## Target change in volume per atom in lead-doped crystals that contain tellurium

The aim is to find which of 10 lead-doped crystals that contain tellurium has a change in volume per atom of 0.6 %, within 0.1 %. The change in volume per atom is calculated for one candidate at a time with PBE+D3(BJ) in the unnamed code.

The following values of the distance to the site's neighbours come from earlier calculations on the candidates.

```
candidate,crystal structure,defect,mean distance to neighbours (Å)
BiSbTe2Se,P1,"Pb-doped, cell of 30 atoms",3.0851
Sb2TeSeS,P2/m,"Pb-doped, cell of 40 atoms",3.0798
Sb4Te3Se3,Pm,"Pb-doped, cell of 40 atoms",3.1220
Bi3SbTe5Se,P1,"Pb-doped, cell of 30 atoms",3.1532
As2Te3,C2/m,"Pb-doped, cell of 30 atoms",3.1094
Bi3SbTe3Se3,Cm,"Pb-doped, cell of 30 atoms",3.1207
Ga3TlGe4Te4,Cm,"Pb-doped, cell of 24 atoms",2.9043
BiSb3Te5Se,R3m,"Pb-doped, cell of 40 atoms",3.1642
GaIn3Te2Se2,P3m1,"Pb-doped, cell of 32 atoms",2.9610
BiSb3Te3S3,R3m,"Pb-doped, cell of 30 atoms",2.9447
```

The candidates are lead-doped crystals that contain tellurium. For such lead-doped crystals that contain tellurium, earlier results link a larger distance to the site's neighbours with a smaller change in volume per atom in most cases. The choice relies on this link. Pb-doped Bi3SbTe5Se is calculated first and gives -0.8 %. Below target. Next is Pb-doped BiSbTe2Se, chosen for its smaller distance to the site's neighbours (3.0851 Å), with the result -0.5 %. The result is too low, so the next candidate has a smaller distance to the site's neighbours: Pb-doped BiSb3Te3S3, at 2.9447 Å. It gives 0.4 %. Fitting a straight line to the last two points gives a target distance to the site's neighbours near 2.9135 Å. Pb-doped Ga3TlGe4Te4, with 2.9043 Å, is the nearest candidate left and gives 2.5 %. The search ends without a match. Judging from the results so far and the rule guiding the search, the wanted crystal should have a distance to the site's neighbours between 2.9043 Å and 2.9447 Å, but none of the remaining candidates falls in that range. The closest result was that of Pb-doped BiSb3Te3S3, at 0.4 %.